Question: at which strain along [010] under uniaxial stress does the transverse strain of LiZnSb (P6_3mc) reach 0.67 %, within 0.07 %? Calculations with LDA in VASP 6.6.1 answer it. Runs are available only at -2.4, -1.2, +1.2 and +2.4 %.

Run 1 at -1.2 % gives 0.34 %. The value is too low, and a crystal that is stretched in one direction usually shrinks across it. So -2.4 % comes next. It gives 0.69 %.

That is close enough to 0.67 %. Search done after two runs. Exactly 0.67 % would lie at about -2.33 %, interpolated between runs.